Tuning the Fermi velocity of CoNiPd2 (P4/mmm) through the biaxial strain in the (110) plane

The aim of this part of the work was to locate the biaxial strain in the (110) plane for which the Fermi velocity of CoNiPd2 (P4/mmm) equals 2.12 ×10⁵ m/s within a tolerance of 0.01 ×10⁵ m/s. The calculations were carried out with PBE in VASP. Since runs are possible only at -1.5, 0, +1.5 and +3 %, the answer is restricted to these values.

We began at 0 %, where the calculation yields 2.20 ×10⁵ m/s.

This value is too high, and since a single run does not show in which direction to proceed, a second calculation was performed at -1.5 %, giving 2.27 ×10⁵ m/s.

From a linear estimate through the previous two runs, the target should lie at about +1.7 %. The closest setting that can be used is +1.5 %, and it gives 2.15 ×10⁵ m/s.

Because the value moved towards the target but fell short, we went on to +3 %, where the calculation yields 2.12 ×10⁵ m/s.

This value lies within the tolerance, so the search was complete after four runs.